### Selecting one of the nitrogen-doped crystals by its maximum gap near the Fermi level

The search looks among 11 nitrogen-doped crystals for one with a maximum gap near the Fermi level of 1.06 eV, within 0.09 eV. Each candidate is calculated in turn with r2SCAN in VASP.

The table lists the candidates with their change in volume per atom. The values come from earlier calculations.

| candidate | crystal structure | defect | change in volume (%) |
|---|---|---|---|
| Be2C | antifluorite | N-doped, cell of 24 atoms | -0.1 |
| HfO2 | P4_2/nmc | N-doped, cell of 24 atoms | 0.8 |
| ScAlCO | R-3m | N-doped, cell of 32 atoms | -0.8 |
| SiSn5C6 | P31m | N-doped, cell of 36 atoms | 0.3 |
| RbCOF3 | P2_1/c | N-doped, cell of 24 atoms | 1.3 |
| Sr2ZrTiO6 | I4/m | N-doped, cell of 30 atoms | 0.7 |
| Na2Zn2O3 | P4_32_12 | N-doped, cell of 28 atoms | 0.6 |
| MgSn2Se2S | P-3m1 | N-doped, cell of 24 atoms | -1.3 |
| Cs3TaO8 | I-42m | N-doped, cell of 24 atoms | 0.8 |
| MnO | R-3m | N-doped, cell of 28 atoms | -1.2 |
| GaAlP2 | R3m | N-doped, cell of 28 atoms | -4.5 |

Earlier results for nitrogen-doped crystals show that those with a larger change in volume per atom mostly have a larger maximum gap near the Fermi level. This trend guided the choice of candidates.

The first calculation, for N-doped Cs3TaO8, gives 2.23 eV.

This lies above the target. A smaller change in volume per atom is needed. N-doped MnO has -1.2 % and gives 1.67 eV.

The result is too high. The next crystal, N-doped MgSn2Se2S, has a smaller change in volume per atom of -1.3 %. It yields 0.31 eV.

Of the values computed in three runs, the one for N-doped MnO (1.67 eV) came closest. By those results and the search rule, the wanted crystal should have a change in volume per atom between -1.3 % and -1.2 %. No untried candidate falls there, so the search ends without a result.